The task is to find the share of Fe replaced by Co at which the lattice parameter a of FeB (Pnma) reaches 5.3515 Å, within 0.0020 Å. PET-OMat-S calculations in UPET provide the answer. The setup permits calculations at 0, 6.25, 12.5 and 25 % and at no other settings.

The first run, at 0 %, gives 5.3730 Å.
The search opens at the extreme end of the range, and the result there is too high. That leaves settings on one side only. We run 6.25 % next and obtain 5.3624 Å.
A straight line through the last two runs reaches the target at about 12.7 %. The nearest available setting is 12.5 %, which gives 5.3505 Å.
That meets the target of 5.3515 Å within the tolerance, and the search stops.